# A target band gap among crystals that contain oxygen

Among 17 crystals that contain oxygen, we look for one with a band gap of 1.8 eV ± 0.2 eV. Candidates are calculated one by one with PBE+D3 in SIESTA.

The mean nearest-neighbour distance of each candidate is known from earlier calculations and listed below.

| candidate | mean nearest-neighbour distance (Å) |
|---|---|
| SiGeO4 (Cmmm) | 1.8260 |
| ZnSnO3 (R-3) | 2.0553 |
| AlInP6O18 (P1) | 1.5739 |
| Mg2SiO4 (Pnma) | 1.7772 |
| CdSnO2 (P4mm) | 2.2407 |
| LiAlO2 (P4/mmm) | 1.8620 |
| SrCaSn2O6 (Fm-3m) | 2.2190 |
| InAgO2 (R-3m) | 2.1343 |
| ZnCdP2O6 (R3) | 1.7002 |
| Bi2SeO2 (R-3m) | 2.4954 |
| Li4Cd2SiGeO8 (C2) | 1.8449 |
| Ba5CdO6 (Pmmm) | 2.6483 |
| MgZnO2 (R3m) | 1.9907 |
| Ba2Sr3CdO6 (Pmm2) | 2.5269 |
| GaBiO3 (R-3c) | 2.0818 |
| Ba3Sr2CdO6 (Pmmm) | 2.6289 |
| BaO2 (I4/mmm) | 1.9072 |

Since earlier results for crystals that contain oxygen mostly pair a larger mean nearest-neighbour distance with a smaller band gap, the search is guided by the mean nearest-neighbour distance.

The first candidate is CdSnO2. Its band gap comes out as 0.8 eV.

The value falls short of the target, so the choice moves to a smaller mean nearest-neighbour distance. MgZnO2 (1.9907 Å) gives 1.8 eV.

This matches the target of 1.8 eV, so this crystal is the one sought. The search ends after two runs.